Target: a minimum direct gap of 1.38 eV, within 0.10 eV, from a pool of 13 crystals that contain carbon. Each run covers one candidate, using HSE06+D3(BJ) in the unnamed code.

Known values of the formation energy, taken from earlier calculations, are given for all candidates in the table.

| candidate | formation energy (eV/atom) |
|---|---|
| CSO (R3m) | −0.536 |
| HgH4C3Br2N (P-1) | −0.267 |
| PH13C16O2 (P-1) | −0.128 |
| TeH4CN2 (P2_1/c) | −0.078 |
| C8NCl4 (P-1) | 0.131 |
| HgH4C3NF2 (P-1) | −0.469 |
| C4S3Br4 (P-1) | 0.070 |
| H3Se2C4NO (P-1) | −0.058 |
| ZnH10C10Br4N2 (P2_1/c) | −0.284 |
| HgH4C3I2N (P-1) | −0.238 |
| HgH4C3NCl2 (P-1) | −0.287 |
| PH2C8OF3 (P-1) | −0.371 |
| H3C4O (P2_1/c) | −0.132 |

Guiding the search is a trend seen earlier in crystals that contain carbon, whose members with a higher formation energy mostly show a smaller minimum direct gap. We start with HgH4C3NF2, which gives 4.00 eV. Above target, so we choose a higher formation energy. H3Se2C4NO (−0.058 eV/atom) gives 1.39 eV. That matches the target of 1.38 eV, and the search among crystals stops here.